### Tuning the volume per atom of TaAu3Te2S2 (Cmm2) by biaxial strain in the (010) plane

For TaAu3Te2S2 (Cmm2), we seek the biaxial strain in the (010) plane giving a volume per atom of 27.906 Å³, with a tolerance of 0.060 Å³, from r2SCAN calculations carried out in VASP. Calculations are available only at -2.4, -1.6, -0.8 and 0 %.

The first run, at 0 %, gives 28.329 Å³.

The value so far is too high. Since stretching a crystal usually gives it more volume, the next run used -0.8 %, which gave 28.020 Å³.

The last step moved in the right direction but not far enough, so the next run is at -1.6 %, further on. It gives 27.714 Å³.

Between -1.6 % and -0.8 %, two adjacent settings, the result passes through 27.906 Å³ without either run falling within the tolerance. The search thus ends without a match. The nearest result, 28.020 Å³, belongs to -0.8 %, and interpolation places the target at about -1.10 %.